We calculate the electron affinity of 9 films that contain rubidium one by one with LDA in Quantum ESPRESSO 7.5 until one lands within 0.200 eV of 1.762 eV. Earlier calculations give the band gap of each candidate, as listed below.

\begin{tabular}{lrrr}
\hline
candidate & crystal structure & film & band gap (eV) \\
\hline
RbKF2(001) & – & 11 Å, K at the surface & 5.4 \\
RbLaF4(11-20) & R-3m & 6.2 Å & 5.7 \\
RbScO2(11-20) & R-3m & 4.8 Å & 2.1 \\
RbAgF2(001) & – & 11 Å, Ag at the surface & 1.7 \\
RbKCl2(110) & P4/mmm & 12.5 Å & 4.8 \\
RbFeMo2O8(10-10) & P-3m1 & 9.7 Å & 0.5 \\
RbLiO(11-20) & P6\_3/mmc & 5.1 Å & 1.2 \\
RbF(001) & – & 11 Å, Rb at the surface & 5.2 \\
RbKNa2H4(110) & – & 10 Å, Rb at the surface & 2.3 \\
\hline
\end{tabular}

Earlier results for films that contain rubidium show that a larger band gap mostly goes with a smaller electron affinity. This guides the choice of the next candidate.

The first calculation, for RbF(001), returns an electron affinity of 0.913 eV. That is too low, so the next candidate has a smaller band gap: RbKCl2(110), at 4.8 eV. It gives 1.449 eV. Below target. Next comes RbKNa2H4(110), with a smaller band gap (2.3 eV), and the result is 0.958 eV. Contrary to the guiding rule, RbKNa2H4(110) lands further from the target. The band gap does not decide the outcome alone, and we go on. To raise the value, we pick a crystal with a smaller band gap, RbLiO(11-20) at 1.2 eV. It gives 1.772 eV. That result matches the target within the tolerance, and this crystal is the one the search looks for.